Which pressure gives GePb2C2 (R3m) a volume per atom of 21.755 Å³, within 0.100 Å³? Calculations with rVV10 in the unnamed code settle this. We can run the calculations only at 0, 1.5, 3 and 6 GPa.

Starting at 3 GPa, we obtain 21.246 Å³. The current value is too low. Physics tells us that pressure lowers the volume per atom. On that basis we pick 0 GPa next and get 22.469 Å³. A straight line through the last two points meets the target at roughly 1.8 GPa. At 1.5 GPa, the nearest setting, we get 21.809 Å³. This lies within the tolerance, so the search stops here after three runs.